Out of 11 crystals that contain indium, I looked for one with an effective hole mass of 1.58 mₑ, within 0.06 mₑ. Each candidate was calculated in turn using AM05 in VASP 6.6.1. The table below lists the minimum direct gap of each candidate, taken from earlier calculations.

```
candidate  structure  minimum direct gap (eV)
YSc2In2N5       R-3m                    1.107
YAlIn2O6          R3                    2.477
NbInPb2O6       Amm2                    2.915
AlGaIn2N4         Cm                    0.595
AlIn2N3         P3m1                    0.375
GaInP2         P-4m2                    0.969
Ga3In2P5         R3m                    0.846
ScAlIn2N4         Cm                    1.507
YAl2InN4          Cm                    2.006
Y2ScInN4        P2/m                    0.710
YAlInN3         P3m1                    1.913
```

In earlier results for crystals that contain indium, the minimum direct gap and the effective hole mass mostly rise together, with a larger minimum direct gap going with a larger effective hole mass, and this guided the choice.

First, YAlInN3 was calculated, and the result is 0.68 mₑ.

The value is below the target, so the next candidate has a larger minimum direct gap. This is YAlIn2O6 (2.477 eV), which gives 1.98 mₑ.

The last two results give a linear estimate of about 2.303 eV for the minimum direct gap. Among those left, YAl2InN4 comes nearest at 2.006 eV, and its result is 1.59 mₑ.

This lies close enough to the target of 1.58 mₑ, so the search ended with this crystal after three runs.